Crystals of the ReO3 type with a chosen lattice parameter a

This entry searches 11 crystals of the ReO3 type for one with a lattice parameter a of 3.806 Å, within 0.040 Å. Each candidate is calculated in turn with PET-OMAD-S in UPET. The mean atomic mass of each candidate is already known and listed below.

```
candidate	mean atomic mass (u)
OsO3	59.56
LuF3	57.99
MoO3	35.99
ReO3	58.55
WO3	57.96
InF3	42.95
BiF3	66.49
WS3	70.00
MoSe3	83.22
MoS3	48.03
AlF3	20.99
```

In earlier results for crystals of the ReO3 type, the ones with a higher mean atomic mass mostly had a larger lattice parameter a as well. This serves as a guide for the search. First up is MoSe3, with a result of 4.880 Å. To bring the value down, a crystal with a lower mean atomic mass is needed. InF3, with a mean atomic mass of 42.95 u, gives 4.146 Å. From a straight line through the last two points, the target corresponds to a mean atomic mass of roughly 24.30 u. Among the remaining crystals, AlF3 with 20.99 u comes closest. It gives 3.614 Å. A linear estimate based on the last two results gives a mean atomic mass of about 28.92 u. Since MoO3 is nearest among those left, at 35.99 u, it is calculated next and gives 3.791 Å. This crystal is within the tolerance, and the search is complete.